For EuTa2O6 (P4/mmm), the aim is to find the biaxial strain in the (001) plane at which the density comes to 8.227 g/cm³, within 0.010 g/cm³, using PBE calculations in VASP. Within this work, runs are possible at -2.4, -1.6, -0.8 and 0 % and at no other settings.

The first run, at 0 %, gives 8.038 g/cm³. It is known that stretching a crystal usually lowers its density. With the present value too low, the next run therefore uses -0.8 %, which yields 8.130 g/cm³. From a straight line through the last two points, about -1.64 % should reach the target. Running at the nearest setting, -1.6 %, gives 8.220 g/cm³. This is within the tolerance, so the search ends here.